Using r2SCAN+rVV10 in VASP, the minimum direct gap is calculated for one candidate after another, in order to find which of 13 crystals that contain aluminium reaches 1.49 eV within 0.06 eV. The volume per atom of each candidate is known from earlier calculations and is listed below.

| candidate | structure | volume per atom (Å³) |
|---|---|---|
| GaAlAs2 | R3m | 22.659 |
| AlIn3P4 | P3m1 | 24.127 |
| AlIn3Sb4 | P3m1 | 33.326 |
| AlIn3As4 | P3m1 | 26.746 |
| AlIn3N4 | P3m1 | 14.206 |
| Sc2AlN3 | Immm | 10.430 |
| AlB2AsN2 | Cm | 14.057 |
| AlBAs2 | P-6m2 | 23.857 |
| AlGaAg2S4 | I-4 | 21.051 |
| GaAlP2 | P-4m2 | 20.250 |
| CaAlSiH | P3m1 | 17.279 |
| AlBAsN | Amm2 | 16.152 |
| AlIn2As3 | P3m1 | 26.269 |

Among crystals that contain aluminium, the minimum direct gap has in earlier results mostly fallen as the volume per atom rises, and the search is guided accordingly.

The first crystal calculated is AlIn3As4, with a result of 0.58 eV.

Since the value is too low, a candidate with a smaller volume per atom is chosen, namely CaAlSiH (17.279 Å³). The calculation gives 1.45 eV.

The result matches the target of 1.49 eV within the tolerance, so this crystal is the one looked for, found after two runs.